EAM calculations in LAMMPS are used to find the share of Mo replaced by Ta at which Mo (bcc) has a transverse speed of sound of 2.5 km/s, to within 0.1 km/s. Calculations can be done at 0, 25, 50, 75 and 100 % only.

Run 1 at 100 % yields 2.0 km/s. With the first run at one end of the range and its value too low, there is only one direction left to search. 75 % comes next and yields 2.2 km/s. The last step moved toward the target but fell short, so 50 % is next. It gives 2.5 km/s. That lies close enough to the target of 2.5 km/s, and the search stops here after three runs.